Which pressure gives K3NaCrCl6 (R-3m) the wanted mean nearest-neighbour distance

At what pressure does the mean nearest-neighbour distance of K3NaCrCl6 (R-3m) reach 2.632 Å, within 0.006 Å? Calculations with PBEsol in VASP answer the question. The calculations could be run only at 0, 2, 4 and 8 GPa.

A first run at 0 GPa returns 2.675 Å. The result is too high. Basic physics says that pressure usually brings the atoms closer together. This makes 2 GPa the sensible next setting. It returns 2.633 Å. The value falls within the tolerance. With two runs, the search is complete.